### Finding the strain along [001] under uniaxial stress that gives HfC (rock salt) a target density

Which strain along [001] under uniaxial stress gives HfC (rock salt) a density of 12.82 g/cm³, to within 0.01 g/cm³? Runs with AM05 in SIESTA settle the question. For this task, you pick your runs from 0, +0.5, +1 and +1.5 % and from nothing else.

At +0.5 %, the first calculation yields 12.88 g/cm³. So far the result is too high. We know that stretching a crystal usually lowers its density. This tells us which side to search, and the next run uses +1.5 %, which gives 12.79 g/cm³. A linear estimate from the last two runs points to about +1.17 %. You take the closest setting, +1 %, and get 12.84 g/cm³. None of the available settings works. The results for +1 % and +1.5 % enclose the target of 12.82 g/cm³, and both lie outside the tolerance. Of the two, +1 % comes closest with 12.84 g/cm³. A linear estimate places the target at about +1.20 %.